Search over number of layers for a target minimum direct gap in HfS2 (CdI2 type)

For HfS2 (CdI2 type), the number of layers was sought at which the minimum direct gap equalled 1.859 eV to within 0.010 eV. All runs used PBE+D3(BJ) in VASP. The calculations could be set up at 1, 2, 3 and 5 layers and at no other settings.

The search started at 3 layers, which gave 1.925 eV.

The first value was above the target. A probe at 5 layers was made next and yielded 1.856 eV. The result met the target of 1.859 eV within the tolerance, so no further runs were made.